Adjusting pressure to set the lattice parameter a of TaPbTe3 (P6_3/mmc)

The aim is to find the pressure at which the lattice parameter a of TaPbTe3 (P6_3/mmc) equals 7.5735 Å to within 0.0060 Å. Calculations were performed with PBEsol in VASP 6.6.1. Calculations are available only at 0, 1, 2 and 3 GPa.

The first run, at 0 GPa, gives 7.6209 Å. The result is too high. The side of the next step is fixed by the fact that pressure usually shortens the lattice parameters, and the run at 1 GPa gave 7.5736 Å. This value lies within the tolerance of the target, and the search stops here.